## Searching crystals that contain gallium for a given minimum direct gap

I wanted one of 12 crystals that contain gallium with a minimum direct gap of 2.518 eV, within 0.070 eV. The candidates were calculated one by one with optB88-vdW in SIESTA. The atomic positions and cells were relaxed with PBE first, and the calculations here were run on those structures. For each candidate, the mean atomic mass is already available:

| candidate | mean atomic mass (u) |
|---|---|
| GaInP2 (P3m1) | 61.6 |
| Al2Ga3P5 (R3m) | 41.8 |
| Al5GaAs6 (P31m) | 54.5 |
| LiGaS2 (R3m) | 35.2 |
| Al2GaP3 (Cc) | 36.1 |
| ScZnGaO4 (R3m) | 34.9 |
| Ga2InBN4 (Pm) | 40.1 |
| Ga2BAsN4 (Pm) | 35.2 |
| AlGa5N6 (P31m) | 38.3 |
| Al5GaP6 (P31m) | 32.5 |
| Ga3InO6 (R3) | 42.0 |
| AlGa2BN4 (Pm) | 29.2 |

The earlier results for crystals that contain gallium point to a trend: a higher mean atomic mass mostly goes along with a smaller minimum direct gap. That's what guides the choice here.

1. LiGaS2 comes first, at 0.633 eV.
2. That's too low, so next is a crystal with a lower mean atomic mass: Al5GaP6, at 32.5 u. It gives 2.216 eV.
3. From the last two results, a linear estimate gives a mean atomic mass of about 32.0 u. Of the remaining crystals, AlGa2BN4 is nearest with 29.2 u. Its result is 2.936 eV.

After three runs, I have to report that the search came up empty. The results and the search rule both point to a mean atomic mass somewhere between 29.2 u and 32.5 u, and there's no untried candidate in that interval. Al5GaP6's value of 2.216 eV was the nearest we got.